**Which strain along [11-20] under uniaxial stress gives WMo3S8 (P-6m2) the wanted volume per atom**

To find the strain along [11-20] under uniaxial stress at which the volume per atom of WMo3S8 (P-6m2) is 16.48 Å³, within 0.01 Å³, I ran a series of calculations with PET-OMAD-S+D3(BJ) in UPET 0.3.1. The settings open to us are -1.5, -0.75, 0, +0.75 and +1.5 %, and no other values can be run.

At -1.5 %, the first calculation came out at 16.20 Å³. Since the value was too low and stretching a crystal usually gives it more volume, the sensible next step was -0.75 %. It gave 16.27 Å³. A linear estimate from the last two runs gives roughly +1.50 %, and since +1.5 % is the nearest available setting, I ran that and obtained 16.48 Å³. Since this lies within the tolerance, the search was complete after three runs.